To pin down the share of Al replaced by Ga at which MgAl2O4 (R3m) had a density of 4.5 g/cm³, within 0.1 g/cm³, a series of PBEsol runs was made in the unnamed plane-wave code. Only a fixed set of settings was available for the simulations: 0, 25, 50, 75 and 100 %.

A first calculation at 75 % yielded 4.9 g/cm³. That was too high, and a single run could not show which way to go, so a second run followed at 100 %. It gave 5.2 g/cm³. Fitting a straight line to the last two runs gave an estimate of about 42 %. The closest available setting was 50 %, and it yielded 4.5 g/cm³. This result fell within the tolerance, so no further runs were needed. In all, the search took three runs.